In this protocol the minimum direct gap of 13 crystals of space group Amm2 is calculated one crystal after the other with r2SCAN in VASP 6.6.1 until one of them reaches 2.49 eV within 0.09 eV.

The following table lists the volume per atom of each candidate, as known from earlier calculations.

| candidate | volume per atom (Å³) |
|---|---|
| Si3Ge4Sn | 23.0 |
| AlB3N4 | 7.0 |
| Li8SnPbO8 | 10.6 |
| TiGeO3 | 12.2 |
| HfTiGe2O6 | 13.0 |
| Ca8Bi3SbO2 | 26.4 |
| Al4Sb3As | 27.8 |
| GaIn5N6 | 14.3 |
| AlB3As4 | 16.0 |
| TiSi3C4 | 11.0 |
| AlB3P4 | 13.9 |
| SnPbSeS | 27.1 |
| Y3BiSe2O4 | 17.8 |

Among crystals of space group Amm2, a larger volume per atom has in earlier results mostly gone together with a smaller minimum direct gap. The search uses this to decide which candidate to try.

The search starts with Ca8Bi3SbO2, whose minimum direct gap is calculated to be 1.51 eV. To raise the value toward the target, a crystal with a smaller volume per atom is chosen next: Y3BiSe2O4, at 17.8 Å³, which gives 2.56 eV. This crystal thus meets the target within the tolerance, which concludes the search after two runs.